### Search over the strain along [100] under uniaxial stress for a desired uniaxial stress of CoPtSiGe (P2_1)

We want to find the strain along [100] under uniaxial stress at which CoPtSiGe (P2_1) has a uniaxial stress of -2.436 GPa, allowing a tolerance of 0.200 GPa. The calculations use PBE in VASP. The available settings for this search are -2.4, -1.2, +1.2 and +2.4 %, so the answer has to be taken from these alone.

At +1.2 %, the starting point, the result is 0.771 GPa.

With the value too high, the choice of the next setting follows from the fact that more stretching needs more tensile stress. Accordingly, -1.2 % is tried next, and it yields -1.183 GPa.

Drawing a straight line through the two most recent points gives roughly -2.7 % for the target. The closest setting we can use is -2.4 %, and it yields -2.320 GPa.

Since this matches the target of -2.436 GPa within the tolerance, no further runs are needed.

For reference, every run from the preceding steps is collected here in chronological order.

```
strain (%)  uniaxial stress (GPa)
1.2                         0.771
-1.2                       -1.183
-2.4                       -2.320
```